Screening films that contain antimony for a target ionisation energy

To find a crystal among 8 films that contain antimony with an ionisation energy of 5.13 eV (within 0.05 eV), candidates were calculated one after another at the HSE06 level using VASP. The geometries were taken from earlier relaxations performed with r2SCAN. Table entries below give the band gap of each candidate as known from earlier calculations.

| candidate | crystal structure | film | band gap (eV) |
|---|---|---|---|
| Al2GaSb3(11-20) | P3m1 | 8.7 Å | 1.4 |
| Al3Sb2As(010) | Imm2 | 12.7 Å | 1.3 |
| AlGa4Sb5(100) | Imm2 | 6.5 Å | 0.6 |
| CaZrNi2Sb2(11-20) | R3m | 4.3 Å | 1.0 |
| GaIn2SbAs2(010) | Cm | 8.6 Å | 1.6 |
| In3SbP2(010) | Imm2 | 19.3 Å | 1.0 |
| Hf2InPt2Sb(110) | I-42d | 4.5 Å | 0.3 |
| Al4Sb2AsP(010) | Cm | 8.3 Å | 1.6 |

In earlier results for films that contain antimony, crystals with a larger band gap mostly had a higher ionisation energy as well, which guides the selection here.

The search starts with CaZrNi2Sb2(11-20), which yields an ionisation energy of 3.79 eV.

With the result below the target, we turned to GaIn2SbAs2(010), whose band gap of 1.6 eV is larger, and found 5.14 eV.

As this value agrees with 5.13 eV within the tolerance, this is the crystal sought, and the search ends here.